Searching crystals that contain bromine for a crystal with the wanted band gap

I search 8 crystals that contain bromine for a band gap of 4.16 eV, within 0.10 eV. Each candidate gets its own PBE+D3 calculation in Quantum ESPRESSO. These values use structures that I first relax with PBE.

Here is the known mean atomic mass of every candidate.

| candidate | mean atomic mass (u) |
|---|---|
| RbAgIBr (R3m) | 100 |
| Cs3BrCl2 (P-6m2) | 92 |
| Cd2AsBr (P3m1) | 95 |
| Na2LiBr2Cl (P3m1) | 41 |
| NaAgIBr (R3m) | 84 |
| Li2BrCl (R-3m) | 32 |
| Cs3Rb2KBr3Cl3 (Cmm2) | 80 |
| Rb3BrCl2 (P-6m2) | 68 |

The choice follows a trend from earlier results for crystals that contain bromine: a higher mean atomic mass mostly comes with a smaller band gap.

First comes NaAgIBr. Its band gap is 1.93 eV.

That is too low, so I take a crystal with a lower mean atomic mass next: Na2LiBr2Cl, whose mean atomic mass is 41 u. It gives 4.28 eV.

The value is too high. Next is Rb3BrCl2, with a higher mean atomic mass of 68 u, and it gives 4.23 eV.

This meets the target 4.16 eV within the tolerance, and the search ends with this crystal.